This section determines the biaxial strain in the (0001) plane at which ZrTe2 (CdI2 type) has a density of 6.53 g/cm³, within 0.02 g/cm³, using PBE+D3(BJ) in GPAW 26.7.0. Runs are restricted to 0, +1, +2 and +3 %, and no intermediate settings can be computed.

The search begins at 0 %, which gives 6.82 g/cm³.

Because stretching a crystal usually lowers its density, a value that is too high calls for a move toward +1 %. The run there gives 6.72 g/cm³.

The last two runs, joined by a straight line, point to about +2.9 %. Taking the nearest setting, +3 %, gives 6.52 g/cm³.

The target of 6.53 g/cm³ is met within the tolerance, and no further runs are needed.